**Tuning the minimum direct gap of GaB3PN3 (Pmm2) by pressure**

My aim in this section is to find the pressure at which GaB3PN3 (Pmm2) attains a minimum direct gap of 2.71 eV, to within 0.01 eV. The calculations were done with GLLB-SC, using GPAW 26.7.0. Before these calculations, I relaxed the structures with a different method, rev-vdW-DF2. Calculations are available only at the following settings: 0, 2, 4 and 8 GPa.

At 0 GPa, the starting point, the result is 2.75 eV. I began at one end of the range of settings, and the result there was too high. All remaining candidates lie on the opposite side, so the second run uses 2 GPa. It gives 2.71 eV. The result falls within the tolerance, and two runs were enough to reach it.